Looking through crystals that contain tungsten to match a required shear modulus

The question was which of 15 crystals that contain tungsten would reach a shear modulus of 132 GPa, to within 6 GPa. To answer it, the shear modulus was calculated for one candidate after another with PET-OMat-S, using UPET 0.3.1.

The table below lists the volume per atom of each candidate, taken from earlier calculations.

```
candidate     structure  volume per atom (Å³)
CoW7              Im-3m                  15.6
NbW4             I4/mmm                  16.5
NbV2W           Heusler                  15.2
WMoSi4               P2                  13.6
Au7W              Fm-3m                  17.7
TcWO6            P4/mmm                  13.8
ZrFe2WO8           Amm2                  14.0
WSi             WC type                  14.9
Ti5W3             Im-3m                  16.3
TaNi6W            P-6m2                  12.1
VWC2               Pmm2                   9.9
Hf2TaNbWC5           Cm                  11.6
Co2W        cubic Laves                  12.0
TaW2Mo2            C2/m                  16.4
Pd2PtWSi4            Pm                  15.1
```

The choice was guided by earlier results for crystals that contain tungsten, in which a larger volume per atom was mostly found together with a lower shear modulus.

I started with Hf2TaNbWC5, which gave 175 GPa.

This was too high, so a crystal with a larger volume per atom was chosen next: WMoSi4, whose volume per atom was 13.6 Å³. It gave 131 GPa.

This matched the target of 132 GPa, and the search was stopped.